Find the biaxial strain in the (001) plane at which Cd2SeSO8 (Pm) has a minimum direct gap of 2.21 eV, within 0.01 eV. The runs use PBEsol+D3 in GPAW. Before these calculations, the crystal structures were relaxed with PBE. Only the settings -1, 0, +1 and +2 % can be used for runs.

The first run, at 0 %, gives 2.28 eV.

One run above the target fixes no direction, so a second is made at +1 %, giving 2.21 eV.

The run at +1 % gives 2.21 eV, close enough to 2.21 eV. That ends the search after two runs.